# Finding the share of La replaced by Y that gives LaN (rock salt) a chosen volume per atom

We want to know the share of La replaced by Y at which LaN (rock salt) has a volume per atom of 17.3 Å³, to within 0.2 Å³. The runs below were done with PBEsol in Quantum ESPRESSO. Results can be looked up for the settings 0, 25, 50, 75 and 100 %, but not for any intermediate setting.

A first calculation at 50 % yields 16.3 Å³. This value is too low. With only one run we cannot tell in which direction to move, so we try 0 % next and get 18.1 Å³. Drawing a straight line through the last two results, we expect the target at about 22 %. The run at 25 %, the nearest setting we can use, gives 17.2 Å³. That is close enough to the target of 17.3 Å³, and the search ends after three runs.

The table below lists every run described above, in the order in which it was made.

<table>
<tr><th>share replaced (%)</th><th>volume per atom (Å³)</th></tr>
<tr><td>50</td><td>16.3</td></tr>
<tr><td>0</td><td>18.1</td></tr>
<tr><td>25</td><td>17.2</td></tr>
</table>